From a set of 12 crystals of space group Pm, a crystal with a band gap of 2.42 eV, within 0.08 eV, is to be found by successive r2SCANh calculations with VASP. The crystal structures were not relaxed in these calculations but taken from a prior relaxation with r2SCAN.

Known values of the mean atomic mass are given for all candidates in the following table.

| candidate | mean atomic mass (u) |
|---|---|
| MgHg3Se4 | 118 |
| Al3In2B3N8 | 28 |
| MgHg3S4 | 94 |
| HfWO5 | 63 |
| TiWO5 | 45 |
| B4PN3 | 15 |
| MgHg3Te4 | 142 |
| CdHgTeSe | 130 |
| Al4PN3 | 23 |
| WSnO5 | 55 |
| Ta3VO10 | 54 |
| HfW2SnO10 | 59 |

Earlier results for crystals of space group Pm show that a higher mean atomic mass mostly goes with a smaller band gap, and this trend is used to guide the choice of candidates. The search begins with MgHg3Se4, for which a band gap of 0.65 eV is calculated. A lower mean atomic mass is sought next because the value is too low, and TiWO5, with a mean atomic mass of 45 u, gives 2.41 eV. The target of 2.42 eV is thus met by this crystal, and no further candidates were examined.